A minimum direct gap of 4.2 eV, to within 0.1 eV, is the aim of a search among 9 crystals of three elements. Candidates are calculated one at a time with rSCAN in GPAW. The geometries were taken from an earlier relaxation with PBE.

Each candidate is listed below with its mean atomic mass, known in advance.

```
candidate  structure  mean atomic mass (u)
Hf3GeO8         Cmmm                    61
ZrGe3O8         C222                    36
InBN2           R-3m                    38
AlBN2            R3m                    16
Ga3AlAs4        P3m1                    67
Si3GeO8         Cmmm                    24
Si3GeC4         P3m1                    26
Al4As3P         Amm2                    45
Al2SbAs        P-4m2                    63
```

For crystals of three elements, a higher mean atomic mass has mostly been found together with a smaller minimum direct gap. The next candidate is chosen on this basis. A minimum direct gap of 0.9 eV is obtained for the first candidate, InBN2. The result falls short of the target, and a candidate with a lower mean atomic mass is therefore chosen, namely AlBN2 (16 u). It yields 4.6 eV. With a straight line through the last two results, the target is placed at a mean atomic mass of about 18 u. Of the candidates left, Si3GeO8 is nearest, at 24 u, and the result is 4.3 eV. This crystal is therefore the one sought, and the search is ended.